Which of the crystals that contain lanthanum comes closest to a target formation energy

To find a crystal among 14 crystals that contain lanthanum with a formation energy of -0.4892 eV/atom (within 0.1000 eV/atom), I calculated candidates one at a time using MACE-MPA-0 in MACE. Here is the volume per atom for each candidate, taken from earlier calculations:

```
candidate,structure,volume per atom (Å³)
LaSbTe3,P2_1/m,33.78
LaY3O6,Pm,14.60
La3InN,Pm-3m,26.78
La2O3,Ia-3,18.51
LaNbO4,C2/c,14.42
La2In,P6_3/mmc,32.46
LaLu2YO6,P-3m1,15.48
La2ScTiO6,P4/mmm,12.87
LaGe,Cmcm,29.22
La2YCu3O6,C2/m,17.51
La3Ti2N3O4,Immm,13.44
BaLaSn2O6,R32,14.77
Ba2LaSbO6,R-3,16.61
LaTiTaNbO8,P2,12.91
```

Among crystals that contain lanthanum, a larger volume per atom mostly goes with a higher formation energy, at least in earlier results. That is a useful guide here.

First up is La2In, which gives -0.3779 eV/atom. With the last result too high, LaGe follows (volume per atom 29.22 Å³, which is smaller), and it gives -0.5363 eV/atom. This crystal matches -0.4892 eV/atom within tolerance, which ends the search.